Calculations with PET-MAD-S 1.6+D3(BJ) in UPET are used to find, among 10 crystals of space group P-3m1, a crystal with a volume per atom of 10.2 Å³, within 0.5 Å³. The candidates are treated one at a time. The table below gives the mean atomic mass of the candidates, known before the search begins.

| candidate | mean atomic mass (u) |
|---|---|
| NiO2 | 30.2 |
| WMoSe4 | 99.3 |
| Cs3CdPb2F9 | 73.1 |
| Pd3P2S8 | 49.1 |
| Hf2Se3S | 104.3 |
| HfSnSe2S2 | 86.5 |
| WMoO4 | 57.3 |
| Sc2GaN3 | 33.6 |
| Rb4TiPtH12 | 33.2 |
| WMoS4 | 68.0 |

In selecting candidates, use is made of the observation, based on earlier results for crystals of space group P-3m1, that a higher mean atomic mass is mostly associated with a larger volume per atom. The calculation for WMoSe4, taken first, gives 20.8 Å³. The result is above the target, which points to a crystal with a lower mean atomic mass. For Pd3P2S8, with a mean atomic mass of 49.1 u, the value obtained is 22.8 Å³. With Pd3P2S8, the result diverged from the target in spite of the rule of thumb, which suggests that more than the mean atomic mass is involved. To lower the result, a candidate with a lower mean atomic mass is selected, namely NiO2 (30.2 u). It yields 9.9 Å³. With this result, the crystal sought has been found, the target of 10.2 Å³ having been met after three runs.